**Screening films that contain vanadium by ionisation energy**

Among 11 films that contain vanadium, we look for one with an ionisation energy of 7.0 eV, to within 0.1 eV. Each candidate is calculated in turn, with r2SCAN in GPAW 26.7.0.

For reference, these are the band gaps of the candidates from earlier calculations.

```
candidate,crystal structure,film,band gap (eV)
YVO4(001),I4_1/a,8.3 Å,3.087
NbVBi2O8(100),I-4m2,11.1 Å,2.839
V2Zn2O7(110),C2/m,5.0 Å,2.813
MgV2O6(010),C2/m,5.2 Å,2.941
BiVO4(110),I4_1/amd,5.2 Å,3.644
LuVO4(001),I4_1/a,11.0 Å,2.901
V2O5(010),Pmmn,17.5 Å,1.262
NbVO5(010),Cm,7.4 Å,2.264
NbVO4(100),P-42_1m,9.4 Å,0.583
LaVO4(110),I4_1/amd,10.5 Å,3.260
TaVO5(001),P2_1/m,12.4 Å,0.768
```

We can use a trend from earlier results. For films that contain vanadium, the ionisation energy is mostly higher where the band gap is larger.

The first candidate, TaVO5(001), comes out at 6.1 eV. The value is too low. Going to a larger band gap, the next candidate is NbVO5(010) at 2.264 eV, giving 7.3 eV. Since the result is above the target, we pick V2O5(010), with a smaller band gap of 1.262 eV. Result: 6.9 eV. Close enough to 7.0 eV. This crystal is the one we were after.